Question: at which pressure does the mean nearest-neighbour distance of ZnAu (CsCl type) reach 2.66 Å, within 0.01 Å? We answer this with PET-MAD-S 1.6 calculations in UPET. The list of possible settings is fixed: 0, 5, 10 and 15 GPa. Runs at other settings are not possible.

Run 1 is at 0 GPa and gives 2.73 Å. The last result is too high. The relevant physics is that pressure usually brings the atoms closer together. 5 GPa lies on the side this suggests. Its result is 2.69 Å. The last two runs suggest, by a straight line, a setting of about 8.7 GPa. The closest we can use is 10 GPa. It gives 2.66 Å. That is close enough to 2.66 Å. We stop after three runs.